# Tuning of the lattice parameter a of ZnS (wurtzite) by share of S replaced by Te

The share of S replaced by Te at which the lattice parameter a of ZnS (wurtzite) reaches 3.860 Å within 0.006 Å is sought. It is determined by PET-OMat-S+D3(BJ) calculations with UPET 0.3.1. Only 0, 5.56, 12.5 and 25 % are supported as settings for new runs.

A first run is made at 0 %, giving 3.798 Å. A result below the target was obtained at the very first setting, which lay at one end of the range. Only one direction was therefore left open, and 12.5 % was run next, giving 3.861 Å. This is within the tolerance, and the search ends.